# Screening films with (001) faces that contain oxygen for a chosen ionisation energy

Among 15 films with (001) faces that contain oxygen, I searched for one with an ionisation energy within 0.10 eV of 8.27 eV, calculating the candidates one at a time with r2SCAN in the unnamed plane-wave code. Values of the mean nearest-neighbour distance from earlier calculations are available for all candidates. They are listed here.

```
candidate,crystal structure,film,mean nearest-neighbour distance (Å)
ScAl2InO6(001),P2_1/c,5.1 Å,1.851
HfGeO4(001),I4_1/a,10.6 Å,1.827
In2WO6(001),P4_2/mnm,9.6 Å,1.959
LaBiO4(001),C2/c,6.2 Å,2.133
HfTiO4(001),P2/c,10.2 Å,1.893
CO2(001),P4_12_12,9.9 Å,1.330
GaInO3(001),C2/m,17.7 Å,1.892
WPbO4(001),I4_1/a,11.9 Å,1.908
GaBiO3(001),Pcca,9.9 Å,1.890
GeO2(001),P4_12_12,7.2 Å,1.705
ZrO2(001),Pnma,19.4 Å,1.997
Mg3Zn2O5(001),Immm,15.1 Å,2.068
Nb2Cu3O8(001),P-1,11.5 Å,1.881
SrHfO3(001),Pnma,5.7 Å,2.073
SiO2(001),rutile,8.1 Å,1.687
```

For films with (001) faces that contain oxygen, earlier results indicate that a larger mean nearest-neighbour distance mostly goes with a smaller value of ionisation energy, and I chose the candidates with this in mind.

My first calculation was for ZrO2(001). The result is 6.40 eV.

The result lies below the target, so the next candidate was GeO2(001), with a smaller mean nearest-neighbour distance of 1.705 Å. Its result is 8.33 eV.

This crystal is the one I was looking for.